**Finding the thickness of a film with (11-20) faces that gives ZnBeO2 (P3m1) a chosen band gap**

We want the band gap of ZnBeO2 (P3m1) to come to 2.44 eV, give or take 0.01 eV, by changing the thickness of a film with (11-20) faces. Each run is a calculation with PBE in VASP. Only the following settings are available for runs: 4.5, 5.9, 7.4 and 8.9 Å.

At 8.9 Å, the starting point, the result is 2.38 eV.

An initial calculation at the limit of the range gave a value below the target. Only settings in one direction are therefore left, and 5.9 Å follows with 2.54 eV.

The results at 5.9 Å and 8.9 Å bracket the target. A run at 7.4 Å, between the two, yields 2.44 eV.

We have reached the target of 2.44 eV within the tolerance, which ends the search.